Finding the biaxial strain in its plane that gives MgZnSn6O8 (single layer) a target mean nearest-neighbour distance

We determine, through calculations with PBEsol in Quantum ESPRESSO, the biaxial strain in its plane at which the mean nearest-neighbour distance of MgZnSn6O8 (single layer) equals 2.114 Å within 0.002 Å. Because the runs could be performed only at 0, +1, +2 and +4 %, the search for the wanted value is restricted to these settings.

The search opens with a run at 0 %, which gives 2.097 Å. The value so far was too low. Because stretching a crystal usually moves its atoms apart, the next run used +1 %, which gave 2.105 Å. The straight line through the two latest points crosses the target at about +2.1 %, and the nearest available setting, +2 %, yields 2.115 Å. This lies within the tolerance, so the search ends here.